# Target mean nearest-neighbour distance for GeSnTeSe (R3m): a scan over shear strain between [0001] and [1-100]

The aim is to find the shear strain between [0001] and [1-100] at which the mean nearest-neighbour distance of GeSnTeSe (R3m) reaches 2.857 Å, within 0.001 Å. Calculations with PET-OMat-S in UPET 0.3.1 answer this. Calculations could be carried out at 0, +1.12, +2.25 and +3.38 % and at no other settings.

The starting point is 0 %. It gives 2.860 Å. Since the first setting lies at one end of the range, a result that is too high leaves only one side open. The search moves to +1.12 %. This run gives 2.856 Å.

The result falls within the tolerance. In total, the search took two runs. An interpolation between the runs places an exact value of 2.857 Å near +0.84 %.